I ask which of 11 crystals of three elements has a band gap of 3.5 eV, within 0.2 eV, and calculate the band gap one candidate at a time with B3LYP in the unnamed code.

Below, the candidates are listed with their mean atomic mass, which is already known.

\begin{tabular}{lrr}
\hline
candidate & structure & mean atomic mass (u) \\
\hline
BaZrO3 & cubic perovskite & 55.3 \\
CdAl2O4 & spinel & 32.9 \\
CsCaF3 & cubic perovskite & 46.0 \\
RbZnF3 & cubic perovskite & 41.6 \\
K2PtCl6 & Fm-3m & 54.0 \\
CsCdCl3 & cubic perovskite & 70.3 \\
ZnAl2O4 & spinel & 26.2 \\
BaSnO3 & cubic perovskite & 60.8 \\
CsCdF3 & cubic perovskite & 60.5 \\
CsPbCl3 & cubic perovskite & 89.3 \\
SrMgF4 & Cmc2\_1 & 31.3 \\
\hline
\end{tabular}

Since earlier results for crystals of three elements mostly pair a higher mean atomic mass with a smaller band gap, I use the mean atomic mass to pick which candidate to try. I start with CsCdF3, whose band gap comes out as 5.5 eV. With the result above the target, I move to CsCdCl3, whose mean atomic mass of 70.3 u is higher. The calculation gives 3.4 eV. This crystal matches the target of 3.5 eV within the tolerance, so it is the one I was looking for. The search took two runs.